# Finding the right pressure for a target Fermi velocity in NbMoN2 (P-3m1)

Using PBEsol in FLEUR, I looked for the pressure at which the Fermi velocity of NbMoN2 (P-3m1) equals 6.20 ×10⁵ m/s to within 0.01 ×10⁵ m/s. I used crystal structures that had already been relaxed with r2SCAN. Only the following settings could be computed: 0, 5, 10 and 15 GPa.

My first run, at 0 GPa, gives 6.02 ×10⁵ m/s. Because I had started at an extreme setting and fallen short, there was only one direction left to go. I moved to 10 GPa and obtained 6.20 ×10⁵ m/s. That is close enough to the target of 6.20 ×10⁵ m/s, so the search ends after two runs.